Calculations with VASP 6.6.1 at the PBEsol level are used to find the strain along [010] under uniaxial stress at which TiW3 (C2/m) has a transverse strain of -0.61 % ± 0.07 %. The permitted settings are -2, -1, +1 and +2 %. No other values can be requested.

The first run, at +1 %, gives -0.33 %. The current value is too high. Since a crystal that is stretched in one direction usually shrinks across it, the next setting is +2 %, which gives -0.65 %. That lies within the tolerance, so no further runs are made. Interpolating between the calculated points gives about +1.88 % for exactly -0.61 %.